In this example we want to find the biaxial strain in the (0001) plane at which the in-plane stress of Nb2W3C2N3 (P-6m2) comes to -10.4 GPa, within 2.0 GPa. We answer this with calculations using PBE in Quantum ESPRESSO 7.5. Only -2, -1, +1 and +2 % are available as settings for the runs, and any answer must be chosen from among them.

A first run at -2 % gives us -15.6 GPa. With a value that is too low, we can use what physics tells us to pick the next setting. In this case more stretching needs more tensile stress, which points toward -1 %, and that setting gives -7.5 GPa. The target -10.4 GPa lies between the results for -2 % and -1 %, which are neighbouring settings, yet neither result falls within the tolerance. The closer of the two is -1 %, with -7.5 GPa. A straight line between the two results would reach the target at about -1.4 %.